We want the mean nearest-neighbour distance of Ta4AlC3 (P6_3/mmc) to be 2.247 Å, within 0.002 Å. The question is which biaxial strain in the (0001) plane gives this. Calculations with PBEsol in the unnamed code answer it. A calculation is possible at -2.4, -1.2, 0, +1.2 and +2.4 %, but at no other setting.

We start at 0 %. The result is 2.264 Å. The value so far is too high. We know that stretching a crystal usually moves its atoms apart. So the next setting is -1.2 %, on the side this points to. It gives 2.255 Å. A linear estimate from the last two runs gives about -2.3 %. The nearest available setting is -2.4 %. There we get 2.247 Å. This is within the tolerance, so the search ends.